The Debye temperature of GaAs (zinc blende) is to be brought to 424.16 K, within 5.00 K, by adjusting the share of As replaced by P. Each setting is calculated with PBE+D3 using SIESTA. Calculations are available only at the following settings: 0, 25, 50, 75 and 100 %.

The search begins at 75 %, which gives 402.22 K.

This is too low, and one run does not show which way to move, so a second run is made at 100 %. It gives 423.88 K. That is within the tolerance: 100 % gives 423.88 K, and two runs were needed in all.